We want the biaxial strain in the (010) plane that brings the in-plane stress of Zr2Hf2CN3 (Imm2) to 10.9 GPa, with a tolerance of 1.0 GPa. To find it, we run calculations with PBEsol in VASP at several settings. For this exercise, a calculation can be done at -2, -1, +1 and +2 %, but not in between or beyond these values.

The first run, at +1 %, gives 6.2 GPa. With the result too low, we use a piece of physics: more stretching needs more tensile stress. That puts the next setting at +2 %, and the calculation gives 11.6 GPa.

We are within the tolerance now, and the search stops. For the record, interpolation between the runs puts exactly 10.9 GPa at roughly +1.87 %.